This search looks for a crystal with a minimum direct gap of 2.40 eV, within 0.07 eV, among 11 crystals that contain lead. The minimum direct gap is calculated with LAK in VASP 6.6.1, one candidate at a time. Earlier calculations give the mean nearest-neighbour distance for every candidate. They are listed below.

```
candidate     structure  mean nearest-neighbour distance (Å)
BaTi2PbO6        P4/mmm                                 2.16
TiSnPb2O6        P4/mmm                                 2.16
ZnPb2O3            C2/m                                 2.12
TiSnPb2O6          Pmm2                                 2.07
HfPbSO2          P4/mmm                                 2.34
WPb2O5             C2/m                                 2.00
Ti2GePbO6          P4mm                                 1.96
ZnPb3Se2S2         P3m1                                 2.70
TiPbSe3            P4mm                                 2.55
Cs4GePb3Br12      Im-3m                                 3.15
Pb2SeS             Pmmm                                 3.06
```

In earlier results for crystals that contain lead, the mean nearest-neighbour distance and the minimum direct gap mostly move in opposite directions. Candidates with a larger mean nearest-neighbour distance are therefore expected to have a smaller minimum direct gap. This guides the choice.

Candidate one is TiSnPb2O6 (Pmm2). It yields 2.90 eV.

This result is too high. The next candidate therefore has a larger mean nearest-neighbour distance. It is HfPbSO2, with a mean nearest-neighbour distance of 2.34 Å. Its result is 2.25 eV.

The result lies below the target. The search moves to a smaller mean nearest-neighbour distance. The next candidate is BaTi2PbO6, with 2.16 Å. It yields 2.41 eV.

This crystal meets the tolerance. The search among candidates is complete.